At which share of P replaced by Sb does the lattice parameter c of Al5AsP4 (I-4) reach 6.14 Å, within 0.03 Å? We answer this with PBE calculations in VASP. We can only run the calculations at 0, 25, 50, 75 and 100 %.

At 50 %, the first result is 5.83 Å.

Too low so far. To learn which way to move, we add a run at 100 %, which gives 6.13 Å. This meets the target of 6.14 Å within the tolerance. The search is complete.